# Setting the bulk modulus of LaAgSb2 (P4/nmm) by means of pressure

Runs with PET-OMAD-S in UPET are used to find the pressure at which LaAgSb2 (P4/nmm) reaches a bulk modulus of 95.7 GPa. A deviation of up to 1.0 GPa is accepted. Calculations are available only at 0, 2, 4 and 8 GPa.

The starting point is 0 GPa. There the value is 66.5 GPa. A value that is too low came from the first run. That run used a setting at the end of the range. The remaining candidates all lie on one side. 4 GPa comes next. The result is 81.0 GPa. By a straight line through the last two results, the target lies at about 8.1 GPa. Of the available settings, 8 GPa is nearest. It yields 96.1 GPa. This value is close enough to the target. The search is complete.

The table below lists all runs described above, in the order in which they were made.

```
pressure (GPa)	bulk modulus (GPa)
0	66.5
4	81.0
8	96.1
```